Among 9 crystals that contain mercury, we seek a formation energy of −0.2485 eV/atom, within 0.0100 eV/atom. Each trial is one AM05 calculation in SIESTA. The mean atomic mass of each candidate is already known:

| candidate | structure | mean atomic mass (u) |
|---|---|---|
| HgSe | zinc blende | 139.8 |
| Hg2SnTeS2 | Imm2 | 118.6 |
| Hg2TeS | P3m1 | 140.2 |
| K4HgAs2 | R-3m | 72.4 |
| MgCd4HgS6 | Cm | 72.2 |
| HgTe | zinc blende | 164.1 |
| HgCdTe2 | Pmc2_1 | 142.1 |
| HgS | zinc blende | 116.3 |
| Hg3Te2Se | P-3m1 | 156.0 |

Earlier results for crystals that contain mercury show mean atomic mass and formation energy mostly rising together: a higher mean atomic mass, a higher formation energy. The next candidate is chosen accordingly.

Calculating K4HgAs2 first yields a formation energy of −0.4927 eV/atom.

Too low, so the next pick has a higher mean atomic mass: Hg2SnTeS2, 118.6 u, giving −0.2538 eV/atom.

This crystal meets the tolerance and ends the search.